At which share of S replaced by Se does the lattice parameter c of Na3BS3 (C2/c) reach 8.57 Å, within 0.03 Å? Calculations with r2SCAN in VASP 6.6.1 answer this. We can compute results at 0, 33.3, 66.7, 83.3 and 100 %, and at no other setting.

The search begins at 66.7 %, with a result of 8.62 Å. This value is too high. With only one run, the direction is open. A second run at 100 % gives 8.73 Å. The last step went the wrong way. So the next run is at 33.3 %, on the other side. It gives 8.48 Å. Between the neighbouring settings 33.3 % and 66.7 %, the result passes the target of 8.57 Å. Neither result is within the tolerance. The closest value is 8.62 Å, from 66.7 %. A straight line between the two points meets the target at about 55 %.

The table below lists all runs in the order they were made.

| share replaced (%) | c (Å) |
|---|---|
| 66.7 | 8.62 |
| 100 | 8.73 |
| 33.3 | 8.48 |